Matching a desired ionisation energy within films with (110) faces

From a pool of 13 films with (110) faces, one candidate at a time is calculated with HSEsol in VASP 6.6.1, with the goal of finding an ionisation energy of 5.4 eV to within 0.1 eV. Structural relaxation was carried out beforehand at the PBE level. The band gap of each candidate, known from earlier calculations, is listed below.

\begin{tabular}{lrrr}
\hline
candidate & crystal structure & film & band gap (eV) \\
\hline
InSb(110) & zinc blende & 11.7 Å & 1.0 \\
KI(110) & CsCl type & 6.1 Å & 4.1 \\
CsKI2(110) & – & 11 Å, K at the surface & 4.2 \\
NaAgO(110) & half-Heusler & 4.0 Å & 2.0 \\
AlCuS2(110) & I-42d & 7.6 Å & 2.9 \\
Zr2Sn3O10(110) & – & 7 Å, Zr at the surface & 3.3 \\
CdS(110) & zinc blende & 12.4 Å & 2.4 \\
SnS(110) & Pnma & 3.8 Å & 1.5 \\
InAs(110) & zinc blende & 8.8 Å & 1.4 \\
TiPtSi(110) & half-Heusler & 8.3 Å & 0.5 \\
InCuSe2(110) & I-42d & 8.3 Å & 1.4 \\
BSb(110) & zinc blende & 9.3 Å & 0.9 \\
Hf2Sn3O10(110) & – & 7 Å, Hf at the surface & 3.1 \\
\hline
\end{tabular}

Among films with (110) faces, previous calculations show that a larger band gap generally accompanies a higher ionisation energy. The selection is informed by this correlation.

The search starts with Hf2Sn3O10(110), yielding 7.3 eV. With the value too high, a smaller band gap is sought, and TiPtSi(110) (0.5 eV) is selected. It returns 4.5 eV. As this falls short of the target, a crystal with a larger band gap is chosen next: NaAgO(110), with 2.0 eV, which gives 5.7 eV. The last two results, joined by a straight line, point to a band gap of about 1.6 eV. Among the candidates left, SnS(110) is nearest, with 1.5 eV, and gives 5.7 eV. The result is above the target, so InSb(110), with a smaller band gap of 1.0 eV, is calculated next and gives 5.0 eV. The result is below the target, so InAs(110), with a larger band gap of 1.4 eV, is calculated next and gives 5.4 eV. Agreement with 5.4 eV is achieved within the tolerance, identifying this crystal as the one sought.